Finding the shear strain ε_xy that gives MgSe (rock salt) a chosen energy above the undeformed crystal

In this search, the setting that changes is the shear strain ε_xy, and the goal is an energy above the undeformed crystal of 2.3 meV/atom for MgSe (rock salt), within 0.2 meV/atom. All runs use PBE in the unnamed code. Only the following settings can be computed: +0.29, +0.57, +0.86, +1.14, +1.43, +1.71 and +2 %.

Starting at +0.57 %, the calculation returns 0.4 meV/atom. The value so far is too low. Since the energy rises as the crystal is deformed further, the next setting to try is +1.14 %, on the side this points to. It gives 1.4 meV/atom. Continuing in the same direction, to +1.71 %, gives 3.2 meV/atom, since the previous step had not gone far enough. Since the runs at +1.14 % and +1.71 % bracket the target, we try +1.43 %, which lies between them, and get 2.3 meV/atom. This is close enough to the target of 2.3 meV/atom, so the search stops after four runs.